Runs with PET-MAD-S 1.6 in UPET search for the biaxial strain in the (001) plane that brings the strain normal to the plane of AlCuAgPt (Pmmm) to −1.70 %, within 0.20 %. The available settings are -1.6, -0.8, +0.8 and +1.6 %, and nothing in between can be run.

A first calculation at −0.8 % returns 0.89 %. Because a crystal that is stretched in a plane usually gets thinner across it, a value that is too high calls for a move toward +1.6 %. There the result is −1.76 %.

This lies within the tolerance. Done in two runs. By interpolation between runs, about +1.546 % would give exactly −1.70 %.